A scan over the biaxial strain in the (0001) plane to reach a wanted density for MgCl2 (R-3m)

We want to find the biaxial strain in the (0001) plane that brings the density of MgCl2 (R-3m) to 2.435 g/cm³, give or take 0.006 g/cm³, using PBE+D3(BJ) in GPAW. Runs can be done at -1.2, 0, +1.2 and +2.4 %, but not at any setting in between or beyond.

Our starting point is +2.4 %, which gives 2.323 g/cm³. So far the value is too low. Since stretching a crystal usually lowers its density, the next setting to try is 0 %, which gives 2.397 g/cm³. From a straight line through the two latest results, the target should be reached at about −1.2 %. Running at −1.2 %, the nearest option, gives 2.437 g/cm³. That is close enough to the target of 2.435 g/cm³, so the search ends after three runs.